How to pick, from crystals of space group R-3m that contain selenium, a crystal with a chosen minimum direct gap

Our question: among 9 crystals of space group R-3m that contain selenium, which one has a minimum direct gap of 2.71 eV, to within 0.07 eV? Each candidate is calculated separately with optB88-vdW in CP2K 2026.2.

Before starting, it helps to list what we already know: the mean atomic mass of every candidate.

| candidate | mean atomic mass (u) |
|---|---|
| YTlSe2 | 112.8 |
| NaInSe2 | 73.9 |
| LiYSe2 | 63.4 |
| Bi4Te5Se | 155.3 |
| Sc2Te2Se | 84.8 |
| Sc4Te5Se | 89.7 |
| LaTlSe2 | 125.3 |
| Ge2TeSe | 88.0 |
| Bi2Te2Se | 150.4 |

When we look at earlier results for crystals of space group R-3m that contain selenium, a higher mean atomic mass tends to go with a smaller minimum direct gap. That gives us a sensible way to choose.

Starting with LaTlSe2, we get a minimum direct gap of 2.05 eV.

We are below the target, so we go to Sc4Te5Se, whose mean atomic mass of 89.7 u is lower. This gives 0.88 eV.

Against our expectation, Sc4Te5Se gives a result further from the target. Clearly more than the mean atomic mass matters here, and we carry on. Since the value falls short, we look for a lower mean atomic mass. LiYSe2 has 63.4 u, and its result is 2.74 eV.

This crystal matches the target closely enough, and the search is complete.